The aim is to identify, among 9 crystals of two elements, a crystal whose maximum zone-centre phonon frequency without LO shift is 174.39 cm⁻¹ to within 10.00 cm⁻¹. Candidates are calculated one after another with PBE using Quantum ESPRESSO.

Values of volume per atom from earlier calculations are available for all candidates and are shown here.

```
candidate	structure	volume per atom (Å³)
FeCo3	Cu3Au type	11.156
PdBi	NiAs type	23.192
Ge3N4	I-43d	11.617
ZrS2	P4_2/nmc	20.805
MgF2	Pa-3	10.509
SbF3	Fm-3m	11.559
YHg	CsCl type	25.878
TaNb3	Fm-3m	18.204
RbI	CsCl type	45.165
```

For crystals of two elements, earlier results indicate that volume per atom and maximum zone-centre phonon frequency without LO shift mostly move in opposite directions. Candidates with a larger volume per atom are therefore expected to have a lower maximum zone-centre phonon frequency without LO shift.

The first calculation, for YHg, yields 94.02 cm⁻¹.

This result is too low. A crystal with a smaller volume per atom is therefore next. This is ZrS2, with a volume per atom of 20.805 Å³. It gives 361.13 cm⁻¹.

On a straight line through the last two points, the target corresponds to a volume per atom of approximately 24.352 Å³. The nearest remaining crystal, PdBi (23.192 Å³), gives 170.83 cm⁻¹.

With this result the target of 174.39 cm⁻¹ is met within the tolerance, and this crystal is therefore the answer.